At which strain along [0001] under uniaxial stress does the density of Zr2Hf3C5 (R-3m) come to 10.34 g/cm³, within a tolerance of 0.01 g/cm³? To answer this, a series of PBEsol calculations was run in VASP. Calculations are available only at -1, 0, +1 and +2 %, so the answer can be given only in terms of these settings.

The first run, at 0 %, gives 10.40 g/cm³.

It is established that stretching a crystal usually lowers its density. As the value found up to this point is too high, the search continued at +1 %, where the calculation gave 10.34 g/cm³.

Since this agrees with the target of 10.34 g/cm³ within the tolerance, no further runs are needed.